The aim is to determine the strain along [0001] under uniaxial stress for which YbMnReSb2 (P3m1) attains a transverse strain of 0.28 %, within a tolerance of 0.07 %. The calculations are carried out in VASP with PBE. Calculations are available only at the following settings: -1.5, -0.75, +0.75 and +1.5 %.

At −1.5 %, the initial calculation yields 0.71 %.

So far the result is too high. It is known that a crystal that is stretched in one direction usually shrinks across it. The search therefore moves to +0.75 %, which yields −0.34 %.

From the last two runs, a linear estimate puts the target at about −0.58 %. Of the settings available, −0.75 % lies closest, and there the result is 0.33 %.

With this result inside the tolerance, the search is complete after three runs.